# Search among crystals that contain selenium for a target minimum direct gap

From a set of 9 crystals that contain selenium, a crystal with a minimum direct gap of 0.74 eV, allowing a deviation of 0.05 eV, is to be found. Each candidate is calculated individually in ABINIT at the PBE+D3(BJ) level.

The candidates are listed below together with their mean atomic mass, which is known beforehand.

\begin{tabular}{lrr}
\hline
candidate & structure & mean atomic mass (u) \\
\hline
Al2Ga2Se3S & P3m1 & 57.80 \\
SiSe2 & CdI2 type & 62.01 \\
InSbTeSe2 & R3m & 104.42 \\
As2Se3 & Pnma & 77.35 \\
AlGaIn4Se3S3 & Cm & 74.09 \\
SiSe2 & I-42d & 62.01 \\
In2SeS & P-3m1 & 85.17 \\
GaTlSeS & P3m1 & 96.28 \\
In3Se2S & Cm & 89.08 \\
\hline
\end{tabular}

In earlier results for crystals that contain selenium, the minimum direct gap is mostly smaller when the mean atomic mass is higher. The selection of candidates is based on this.

1. As the first candidate, Al2Ga2Se3S is calculated, and its minimum direct gap comes out as 1.60 eV.
2. The last result exceeds the target. A candidate with a higher mean atomic mass is therefore calculated: As2Se3 (77.35 u), which yields 0.74 eV.

This is within the tolerance around the target of 0.74 eV, so this crystal is the one sought. The search is ended after two runs.